Candidates come from a set of 11 crystals that contain gold, and MACE-MPA-0 calculations in MACE 0.3.16 give the maximum zone-centre phonon frequency without LO shift of each in turn until one reaches 117 cm⁻¹, within 10 cm⁻¹. Below, each candidate appears with its known mean atomic mass.

```
candidate              mean atomic mass (u)
Au3Pd (I4/mmm)                        174.3
Ni2AuPb (Heusler)                     130.4
Al3In3Co2Au2 (Pm)                      93.7
Al3InAu2 (Fmm2)                        98.3
RbAu3O2 (P-3m1)                       118.1
Sr2NbAuO6 (Fm-3m)                      56.1
CuAu2Sn3 (C2/m)                       135.6
GaAuAsCl (I2_12_12_1)                  94.3
CoAuPb4 (I422)                        180.8
TiAu (CsCl type)                      122.4
Au3Pd3Sb2 (R-3m)                      144.2
```

The choice follows a trend in earlier results for crystals that contain gold: where the mean atomic mass is higher, the maximum zone-centre phonon frequency without LO shift is mostly lower.

First, we calculate Ni2AuPb and obtain 136 cm⁻¹.

This is too high, so the next candidate has a higher mean atomic mass: CuAu2Sn3, at 135.6 u. It gives 179 cm⁻¹.

With CuAu2Sn3, the result moves the wrong way despite the rule of thumb. Other factors besides the mean atomic mass matter, and the search goes on. To bring the result down toward the target, we choose a higher mean atomic mass: Au3Pd3Sb2 with 144.2 u, giving 157 cm⁻¹.

A linear estimate from the last two results points to a mean atomic mass near 159.8 u. The closest remaining candidate is Au3Pd, at 174.3 u, and it yields 153 cm⁻¹.

Since the value is too high, the next choice is CoAuPb4, with a higher mean atomic mass of 180.8 u. The calculation returns 115 cm⁻¹.

The search therefore ends with this crystal as the one sought.